# AlP (zinc blende) and the biaxial strain in the (110) plane needed for a target minimum direct gap

This search asks which biaxial strain in the (110) plane gives AlP (zinc blende) a minimum direct gap of 2.940 eV, to within 0.020 eV. Each step is a WC calculation in ABINIT. Only the settings -1, -0.5, 0, +0.5 and +1 % are available for calculation.

The search opens at +0.5 % with a result of 2.998 eV. Too high. To find the direction, we add a run at -0.5 % and obtain 3.121 eV. A straight line through the last two runs reaches the target at about +0.97 %. The nearest available setting is +1 %, and it gives 2.889 eV. The target of 2.940 eV lies between the results for +0.5 % and +1 %, two neighbouring settings, yet neither result falls within the tolerance. The closer one is +1 %, with 2.889 eV. A straight line between the two results reaches the target at about +0.77 %.

Here are all the runs, in the order they were made.

```
strain (%)  minimum direct gap (eV)
0.5                           2.998
-0.5                          3.121
1                             2.889
```